### Finding a crystal with the right density of states near the Fermi level among crystals of space group F-43m that contain molybdenum

Which of these 10 crystals of space group F-43m that contain molybdenum has a density of states near the Fermi level of 0.39 states/eV per atom, give or take 0.05 states/eV per atom? We go through them one by one, computing the density of states near the Fermi level with PBEsol in VASP. Earlier calculations provide the mean nearest-neighbour distance for all of the candidates, collected in this table:

| candidate | mean nearest-neighbour distance (Å) |
|---|---|
| KLiMoCl6 | 2.587 |
| Co4WMo | 2.440 |
| HfCo4Mo | 2.480 |
| ZrCo4Mo | 2.492 |
| YNbMo4 | 2.817 |
| TaW2Mo | 2.750 |
| TiCo4Mo | 2.436 |
| TiIr4Mo | 2.683 |
| NbCo4Mo | 2.458 |
| CoCuAgMo | 2.581 |

What guides the choice is a trend in earlier results for crystals of space group F-43m that contain molybdenum: where the mean nearest-neighbour distance is larger, the density of states near the Fermi level is mostly lower.

First up is CoCuAgMo, which gives 1.06 states/eV per atom. The value lies above the target. A crystal with a larger mean nearest-neighbour distance should help, so TaW2Mo (2.750 Å) is next, giving 0.41 states/eV per atom. That matches the target of 0.39 states/eV per atom, so this is the crystal the search was after.